The aim is to find, among 13 films that contain arsenic, a crystal with an electron affinity of 3.973 eV, to within 0.040 eV. Each candidate is calculated in turn with PBE in GPAW. I start from the band gaps of the candidates, which earlier calculations provide:

```
candidate	crystal structure	film	band gap (eV)
In5Sb2As3(110)	–	11 Å, Sb at the surface	0.4
AlB2AsP2(11-20)	P3m1	3.5 Å	1.5
Al3As2P(110)	–	12 Å, P at the surface	0.9
CdGeAs2(110)	I-42d	8.6 Å	0.6
Ga2In3As5(010)	Cm	8.5 Å	0.9
TlAs(110)	–	9 Å, As at the surface	0.3
Al3Ga2As5(100)	Imm2	6.1 Å	0.3
InAs(10-10)	wurtzite	3.8 Å	1.3
GaIn2SbAs2(11-20)	P3m1	8.8 Å	0.8
AlGa2As3(11-20)	P3m1	8.1 Å	1.1
Al5B5As8P2(11-20)	–	9 Å, P at the surface	0.4
GaCuAsBr(11-20)	R3m	4.1 Å	1.8
BAs(110)	zinc blende	15.3 Å	0.3
```

For films that contain arsenic, earlier results show band gap and electron affinity mostly moving in opposite directions: a larger band gap usually means a smaller electron affinity. I pick candidates accordingly. First, CdGeAs2(110): 4.369 eV. Above the target, so the next candidate should have a larger band gap. AlGa2As3(11-20), at 1.1 eV, gives 3.993 eV. It matches the target of 3.973 eV, and I stop after two runs.